Dependence of the maximum atomic spin moment of TiRuO4 (P2_1/c) on biaxial strain in the (010) plane

The biaxial strain in the (010) plane is varied until the calculated maximum atomic spin moment of TiRuO4 (P2_1/c) comes within 0.005 μB of 0.334 μB. All runs use PBE in the unnamed plane-wave code. Results may be obtained at 0, +1, +2 and +3 %, but not at intermediate or other settings.

Starting at +3 %, the calculation gives 0.273 μB. The value from the first run was too low, and that run already used an extreme setting. So the search can only go one way. +1 % comes next and gives 0.335 μB. This satisfies the tolerance. In total the search comprised two runs. By interpolation between the calculated points, the setting for exactly 0.334 μB is about +1.03 %.